Aim: find the pressure at which MgZn2SnO4 (C2/m) has a band gap of 0.72 eV, within 0.03 eV. Method: PBE+D3(BJ), run in SIESTA 5.4.2. No setting other than 0, 4, 8 and 12 GPa can be run.

The search begins at 0 GPa, which gives 1.07 eV. 4 GPa comes next and gives 0.89 eV. The opening run, made at the end of the range, came out too high, which left only one direction to search. Drawing a straight line through the last two results puts the target near 7.8 GPa. At 8 GPa, the nearest available, the value is 0.70 eV. That meets the target of 0.72 eV within the tolerance, so no further runs are needed.